Which of these 8 crystals of space group Cmc2_1 has an effective hole mass of 0.661 mₑ, within 0.040 mₑ? We find out by calculating one candidate after another with GLLB-SC in GPAW 26.7.0. Before these calculations, the structures had been relaxed with r2SCAN.

Here is the band gap of each candidate, known from earlier calculations:

```
candidate  band gap (eV)
BaSrZnP2            1.59
BaSrHgP2            1.15
Mg3Se2S             5.37
B3AsP2              1.58
B3P2N               1.24
Cs2S3               3.01
Zn3Se2S             2.78
Ge2N2O              4.79
```

Earlier results on crystals of space group Cmc2_1 link the two properties. Where the band gap is larger, the effective hole mass is mostly larger as well, and this guides which candidate to try.

The first crystal calculated is BaSrZnP2. Result: 0.404 mₑ. Since that is too low, we pick a crystal with a larger band gap, namely Zn3Se2S at 2.78 eV. It gives 0.405 mₑ. The value falls short. A larger band gap should help, so Cs2S3, at 3.01 eV. It gives 4.991 mₑ. So this is where the search stops. Going by the results so far and the rule we used to pick candidates, the crystal we want should have a band gap between 2.78 eV and 3.01 eV. None of the untried candidates falls in that range. The closest we got was Zn3Se2S's, at 0.405 mₑ.